At which strain along [11-20] under uniaxial stress does the density of Sc3AlN4 (R-3m) reach 4.356 g/cm³, within 0.005 g/cm³? Calculations with PBEsol in VASP answer this. For this question the available settings are -2, -1, 0, +1 and +2 %, and the answer must be drawn from among them.

The first run, at 0 %, gives 4.317 g/cm³. The value so far is too low. Since stretching a crystal usually lowers its density, the next setting lies on the side that corrects this, and it is −1 %. It gives 4.342 g/cm³. By a linear estimate from the two latest runs the target lies at about −1.6 %, so the next run is made at −2 %, the nearest setting available. It gives 4.367 g/cm³. Between the results for −2 % and −1 %, which are neighbours among the available settings, lies the target of 4.356 g/cm³. Neither result falls within the tolerance, so no setting satisfies the search. The nearer is −2 %, giving 4.367 g/cm³, and a straight line between the two results would reach the target at about −1.6 %.